We want to find the biaxial strain in the (001) plane at which Ge4SnTe5 (Cm) has a volume per atom of 29.274 Å³, give or take 0.040 Å³. The runs use PET-OMat-S in UPET 0.3.1. For this question the available settings are -1.2, 0, +1.2 and +2.4 %. Intermediate values cannot be run.

The search begins at 0 %, with a result of 29.550 Å³.

The result so far is too high, and stretching a crystal usually gives it more volume. On that basis the search continues with −1.2 %, which returns 29.301 Å³. That is close enough to the target of 29.274 Å³, and the search stops after two runs.